**Tuning the volume per atom of NbFePb2O6 (P4/mmm) by biaxial strain in the (100) plane**

This section determines the biaxial strain in the (100) plane at which the volume per atom of NbFePb2O6 (P4/mmm) reaches 13.166 Å³, within 0.020 Å³. The answer is obtained from SevenNet-0 calculations in SevenNet. The available runs are restricted to the settings -1, -0.5, 0, +0.5 and +1 %.

A first calculation at 0 % gives 13.355 Å³.
As the current value is too high and stretching a crystal usually gives it more volume, the search moves to −1 %. The result there is 13.177 Å³.
The value is within the tolerance of the target, so the search stops here, after two runs in total.